What pressure brings the change in volume per atom of ZnHgTeS (R3m) to -9.122 %? We accept anything within 0.400 % and find it with PET-MAD-S 1.6 calculations in UPET 0.3.1. The settings we can run are 2, 4, 6 and 8 GPa, and those are the only ones available to us.

We begin at 8 GPa, which gives -11.157 %. Since the first run sat at one end of the range and its value was already too low, there is only one direction left to go. So we move to 4 GPa, which gives -6.521 %.

The linear estimate from the last two runs is about 6.2 GPa. We take 6 GPa, the nearest setting we have, which gives -9.008 %. Close enough, so no further runs are needed.